Using VASP with rVV10, we calculate the band gap of 13 crystals that contain oxygen one at a time, until one reaches 2.29 eV within 0.20 eV. All crystal structures used here come from an earlier relaxation with PBEsol.

The candidates and their known mean atomic masses are as follows.

```
candidate           mean atomic mass (u)
Zn2SnO4 (spinel)                      45
Al2O3 (R3m)                           20
KScTi2O6 (Amm2)                       28
In2Si2O7 (C2/m)                       36
CdCO3 (R-3c)                          34
CsRb7O4 (R3m)                         66
Cs2O (R-3m)                           94
GeO2 (P6_222)                         35
TiWO4 (Cmmm)                          49
Ta2O5 (Cmmm)                          63
Sr2FeRuO6 (P4/mmm)                    43
SrSnO3 (R-3)                          51
SiGeO4 (P1)                           27
```

For crystals that contain oxygen, earlier results mostly pair a higher mean atomic mass with a smaller band gap. Candidates are picked with this in mind. Starting from Sr2FeRuO6, the calculated band gap is 0.00 eV. Below target, so we choose a lower mean atomic mass. Al2O3 (20 u) gives 4.13 eV. The linear estimate from the last two results is a mean atomic mass of about 30 u. KScTi2O6, with 28 u, is nearest among those left and gives 2.44 eV. This crystal is the one sought, so the search ends after three runs.